Among 13 crystals that contain selenium, one with a maximum zone-centre phonon frequency without LO shift within 6 cm⁻¹ of 325 cm⁻¹ is sought. Calculations with PBEsol+D3 in SIESTA 5.4.2 are run for one candidate at a time.

The table below lists the volume per atom of each candidate, taken from earlier calculations.

```
candidate           volume per atom (Å³)
Cd2HgTe2Se (I-4m2)                 31.90
SrMgSe2 (R-3m)                     24.46
MgZn3Se2S2 (P3m1)                  21.13
Ga2TeSe (P3m1)                     26.92
Zn4TeSe3 (P-43m)                   23.60
Hg2SeS (P3m1)                      26.88
Mg2AlCuSe4 (I-42m)                 23.48
GaSbTeSe2 (R3m)                    24.68
As2Te2Se (R-3m)                    25.70
MgZnSe2 (R3m)                      24.09
Zn2HgTe2Se (I-4m2)                 28.14
Ga2SeS (R3m)                       22.52
LaAlSe3 (R-3c)                     23.45
```

The choice of candidates follows a pattern seen in earlier results for crystals that contain selenium: a larger volume per atom mostly comes with a lower maximum zone-centre phonon frequency without LO shift.

For Cd2HgTe2Se, the first candidate, the result is 188 cm⁻¹. Since the value is below the target, a candidate with a smaller volume per atom is chosen: As2Te2Se, at 25.70 Å³. Its result is 221 cm⁻¹. That is too low, so a crystal with a smaller volume per atom comes next: MgZn3Se2S2, with 21.13 Å³. It gives 386 cm⁻¹. Following a straight line through the previous two results, a volume per atom of about 22.82 Å³ should hit the target. The candidate nearest to that is Ga2SeS (22.52 Å³), giving 342 cm⁻¹. By a linear estimate from the last two results, the target corresponds to a volume per atom of about 23.06 Å³. Among those left, LaAlSe3 is nearest with 23.45 Å³. It gives 322 cm⁻¹. The search ends here, since this crystal meets the target of 325 cm⁻¹.